We determine the biaxial strain in the (11-20) plane at which the volume per atom of CdSnO3 (R-3) reaches 13.22 Å³ to within 0.03 Å³, using PET-MAD-S 1.6 calculations performed with UPET 0.3.1. Calculations could be carried out only at 0, +1.5, +3 and +4.5 %.

We begin at 0 %, which gives 13.00 Å³. The value obtained so far is too low. Since stretching a crystal usually gives it more volume, the next run used +3 %, which gave 13.42 Å³.

The straight line through the preceding two runs meets the target at roughly +1.6 %. At the nearest available setting, +1.5 %, the result is 13.22 Å³. This falls within the tolerance, and the search is accordingly concluded.